A target ionisation energy among films with (10-10) faces

Candidates: 10 films with (10-10) faces. Target ionisation energy: 5.229 eV, within 0.100 eV. Method: PBEsol in VASP, one candidate at a time. Earlier calculations give the band gap of each candidate:

```
candidate	crystal structure	film	band gap (eV)
NaLi2H3(10-10)	P-3m1	7.9 Å	2.109
Mg2Zn3CdO6(10-10)	P31m	5.0 Å	1.848
ScAl2GaO6(10-10)	P-3m1	10.9 Å	2.399
Zn2CdSe3(10-10)	P6_3mc	7.1 Å	1.484
ScGa2InO6(10-10)	P-3m1	5.7 Å	2.117
MgS(10-10)	wurtzite	10.5 Å	3.191
Mg3Se2S(10-10)	P-3m1	6.6 Å	0.776
Ga3Sb2P(10-10)	–	11 Å, P at the surface	0.356
Al6SbAs3P2(10-10)	P31m	18.1 Å	1.382
BeO(10-10)	wurtzite	11.7 Å	5.772
```

Earlier results cover films with (10-10) faces. In these, the ionisation energy is mostly higher where the band gap is larger. The search uses this as a guide.

Candidate one is MgS(10-10). Result: 6.440 eV. That is too high. The next candidate has a smaller band gap: Zn2CdSe3(10-10), at 1.484 eV. It gives 5.572 eV. A straight line through the last two results puts the target at a band gap of about 0.809 eV. Of the remaining candidates, Mg3Se2S(10-10) comes nearest, at 0.776 eV. It gives 4.229 eV. Linear estimate for the band gap: about 1.303 eV. Nearest remaining candidate: Al6SbAs3P2(10-10), at 1.382 eV. Result: 5.298 eV. This crystal fits the requirement. No further candidates are needed.